## Finding the share of Cl replaced by I that gives Cs4GeSnCl12 (R-3m) a target density

At which share of Cl replaced by I does the density of Cs4GeSnCl12 (R-3m) reach 3.49 g/cm³, within 0.04 g/cm³? We answer this with r2SCAN+D3(BJ)-ATM calculations in the unnamed code. Our choice is restricted to 0, 8.3, 58.3, 91.7 and 100 %, because these are the only settings at which a run can be done.

At 91.7 %, the starting point, the result is 4.63 g/cm³. Since the result is too high and one run gives no direction, we add a run at 8.3 %. It gives 3.59 g/cm³. From the last two runs, a straight line suggests 0.3 %. We take the nearest available setting, 0 %, and obtain 3.49 g/cm³. That is within the tolerance, and the search ends here.

The table below lists every run described above, in the order in which it was made.

\begin{tabular}{lr}
\hline
share replaced (\%) & density (g/cm³) \\
\hline
91.7 & 4.63 \\
8.3 & 3.59 \\
0 & 3.49 \\
\hline
\end{tabular}